The aim was to find the biaxial strain in the (0001) plane that brings the minimum direct gap of Ga3InO6 (R3) to 2.362 eV, within 0.030 eV. The calculations used PBEsol in Quantum ESPRESSO. Before these calculations, the structures were relaxed with LDA, which is a different method. No setting other than -1.5, 0, +1.5 and +3 % is accessible to the calculations.

We started at 0 % and obtained 2.520 eV.

The value was too high, but one run cannot show the direction. We therefore ran a second calculation at +1.5 % and obtained 2.355 eV.

This meets the tolerance. In total, the search required two runs.

An interpolation between the runs places the exact value of 2.362 eV at about +1.44 %.